Screening of crystals that contain zirconium for a target shear modulus

Which of 14 crystals that contain zirconium has a shear modulus of 51.1 GPa, within 4.0 GPa, is determined by calculating the shear modulus for one candidate at a time with PET-OMat-S in UPET.

Listed below is the formation energy of every candidate, as known from earlier calculations.

```
candidate	formation energy (eV/atom)
ZrHfNbCN2 (P4/mmm)	-1.295
ZrTi2VSi4 (Cmmm)	-0.470
ZrHfSi3Ge (Cm)	-0.573
ZrGaAu (half-Heusler)	-0.566
ZrTiSiGe (Pm)	-0.751
ZrNbN2 (C2/m)	-1.383
Zr2TiTaN4 (P4/mmm)	-1.552
CaZrCo4Si4 (C2/m)	-0.695
ZrHfV2Si4 (Pm)	-0.613
ZrAl2Cu (P4/nmm)	-0.314
ZrTiNbN3 (I4mm)	-1.485
Zr2Hf4C5N (Pm)	-1.157
ZrHfAl4C5 (R3m)	-0.439
ZrHf3Ti2N6 (Pm)	-1.786
```

The choice is guided by earlier results for crystals that contain zirconium, in which a higher formation energy mostly came with a lower shear modulus.

1. A value of 95.0 GPa is calculated for the first candidate, ZrHfV2Si4.
2. A higher formation energy is sought because the last value is too high. The candidate ZrAl2Cu (-0.314 eV/atom) is taken and gives 51.5 GPa.

This is the crystal that was looked for. The search is concluded after two runs.